Search among elemental crystals for a given Drude plasma energy

Which of 13 elemental crystals has a Drude plasma energy of 8.627 eV, within 0.200 eV? Runs with PBEsol in VASP test one candidate at a time. Known values of Fermi velocity from earlier calculations are given in the table for each candidate.

| candidate | structure | mean Fermi velocity (×10⁵ m/s) |
|---|---|---|
| Au | P6_3/mmc | 12.907 |
| Al | I4_1/amd | 13.805 |
| Tc | fcc | 6.941 |
| Na | C2/m | 10.017 |
| Ag | R-3m | 13.180 |
| Os | hcp | 7.955 |
| Ag | P6_3/mmc | 13.531 |
| Li | fcc | 7.915 |
| Zr | bcc | 4.214 |
| Au | fcc | 13.391 |
| K | hcp | 7.901 |
| Pt | P6_3/mmc | 3.363 |
| Ti | bcc | 3.117 |

Among elemental crystals, a higher Fermi velocity mostly goes with a higher Drude plasma energy, according to earlier results. We use this to choose the next candidate.

Start with Ag (R-3m). The run gives 8.981 eV. Too high. So the next candidate has a lower Fermi velocity. This is Au (P6_3/mmc), at 12.907 ×10⁵ m/s. Result: 8.679 eV. It meets the target of 8.627 eV within the tolerance. The search stops after two runs.